### Fermi velocity of TaWSiC (R3m) as a function of biaxial strain in the (0001) plane

We look for the biaxial strain in the (0001) plane at which TaWSiC (R3m) has a Fermi velocity of 4.042 ×10⁵ m/s. A deviation of up to 0.007 ×10⁵ m/s is accepted. Each run is a PBE calculation with VASP. Only the settings -2, -1, 0, +1 and +2 % are available for runs.

Starting point: +1 %. This gives 4.107 ×10⁵ m/s.

Too high so far. We do not yet know which way to move, so we test +2 %. This gives 4.047 ×10⁵ m/s.

That is within the tolerance of the target. The search ends here.